The task is to find which of 9 crystals of space group R32 has a band gap of 3.01 eV, within 0.20 eV. The band gap is calculated for one candidate at a time with G0W0@PBEsol in VASP 6.6.1. The crystal structures were relaxed beforehand with PBEsol, a different method from the one used for these values. To guide the choice, here is the mean atomic mass of every candidate, known before the search.

| candidate | mean atomic mass (u) |
|---|---|
| LaYAl2O6 | 37.8 |
| LaScAl2O6 | 33.4 |
| AlInO3 | 38.0 |
| YAl2InO6 | 35.4 |
| SiO2 | 20.0 |
| AlGaO3 | 28.9 |
| GaInO3 | 46.5 |
| CdSnO3 | 55.8 |
| YAlO3 | 32.8 |

In earlier results for crystals of space group R32, the band gap has mostly been smaller where the mean atomic mass is higher, so the mean atomic mass serves as a guide for picking candidates.

We start with SiO2, which gives 8.92 eV.

The result is above the target. We move to a crystal with a higher mean atomic mass, GaInO3 at 46.5 u, and obtain 3.04 eV.

This is the crystal the search was looking for.